We determine the strain along [100] under uniaxial stress at which the volume per atom of Ga7AsP6 (Imm2) reaches 21.39 Å³ to within 0.02 Å³, using MACE-MPA-0 calculations performed with MACE 0.3.16. Calculations could be carried out only at -2, -1, 0, +1 and +2 %.

The search starts at -2 % and returns 21.04 Å³. The value obtained so far is too low. Since stretching a crystal usually gives it more volume, the next run used 0 %, which gave 21.25 Å³. The straight line through the preceding two runs meets the target at roughly +1.3 %. At the nearest available setting, +1 %, the result is 21.35 Å³. The change was in the correct direction yet insufficient. Continuing to +2 % yields 21.44 Å³. The target of 21.39 Å³ lies between the results for +1 % and +2 %, which are neighbouring settings, but neither result falls within the tolerance. The closer of the two is +1 %, at 21.35 Å³. Linear interpolation between them reaches the target at approximately +1.4 %.